# Target mean nearest-neighbour distance for CsAgF3 (I4/mcm): search over biaxial strain in the (001) plane

The aim is to find the biaxial strain in the (001) plane at which the mean nearest-neighbour distance of CsAgF3 (I4/mcm) reaches 2.313 Å, within 0.001 Å. This is determined by calculations with PBEsol in Quantum ESPRESSO. Runs can be performed at 0, +0.8, +1.6 and +2.4 %, and at no other setting.

Run 1 is made at 0 % and gives 2.318 Å.
The first run used the extreme setting at one end of the available range, and its value was already too high. Only settings on one side of it could therefore bring the value down, and the next run used +1.6 %, which gave 2.308 Å.
A straight line through the last two runs reaches the target at about +0.80 %. The nearest available setting is +0.8 %, which gives 2.313 Å.
This meets the target within the tolerance. In total, three runs were needed.